You vary the pressure for AlGa2InSb4 (Pmm2) until its minimum direct gap comes to 0.536 eV within 0.030 eV. The calculations run in the unnamed plane-wave code with PBEsol. For this task, you pick your runs from 0, 2, 4 and 6 GPa and from nothing else.

You start at 6 GPa and obtain 0.660 eV. The first value is too high, and the setting behind it already lies at the edge of the range. The remaining candidates all lie on one side, and 4 GPa comes next. It yields 0.547 eV. With this result the search is complete.